The question here is at which share of Li replaced by Na the volume per atom of Li2Se (antifluorite) reaches 26.0 Å³, within 0.3 Å³. We'll answer it with MACE-MPA-0 calculations in MACE 0.3.16. The runs are limited to 0, 37.5, 50, 87.5 and 100 %, with nothing in between.

The first run, at 0 %, gives 18.5 Å³. Too low on the first try, and that was at the end of the range, so there is nothing further in that direction. We go to 50 %, which comes out at 22.9 Å³.

A straight line through the last two runs hits the target at about 85 %. The nearest setting we can use is 87.5 %, which gives 25.9 Å³. That's within the tolerance of the target, so we can stop here.